We are looking for a crystal among 12 crystals that contain sulfur whose minimum direct gap is 5.184 eV, give or take 0.090 eV. Each candidate is calculated separately with B3PW91 in PySCF. The geometries come from an earlier relaxation with PBE.

We already know the mean atomic mass of all candidates. Here it is:

<table>
<tr><th>candidate</th><th>mean atomic mass (u)</th></tr>
<tr><td>Tl3SbS3 (R3m)</td><td>119</td></tr>
<tr><td>Sc2GeS4 (I-4m2)</td><td>42</td></tr>
<tr><td>ZnS (zinc blende)</td><td>49</td></tr>
<tr><td>Cd4Te2SeS (Pm)</td><td>102</td></tr>
<tr><td>ZnS (wurtzite)</td><td>49</td></tr>
<tr><td>Hg2Pb2Se3S (Pm)</td><td>136</td></tr>
<tr><td>Cd2HgS3 (Imm2)</td><td>87</td></tr>
<tr><td>Pb2SeS (Pmmn)</td><td>131</td></tr>
<tr><td>PbSnS2 (R-3m)</td><td>98</td></tr>
<tr><td>ZnS (P6_3mc)</td><td>49</td></tr>
<tr><td>PbS (rock salt)</td><td>120</td></tr>
<tr><td>CaS (rock salt)</td><td>36</td></tr>
</table>

Earlier results for crystals that contain sulfur show that those with a higher mean atomic mass mostly have a smaller minimum direct gap. We use this to guide the choice.

1. For Cd2HgS3, the first crystal we try, the result is 1.584 eV.
2. We are below the target. The next crystal, CaS, has a lower mean atomic mass (36 u) and gives 5.199 eV.

This is the one we were looking for, found after two runs.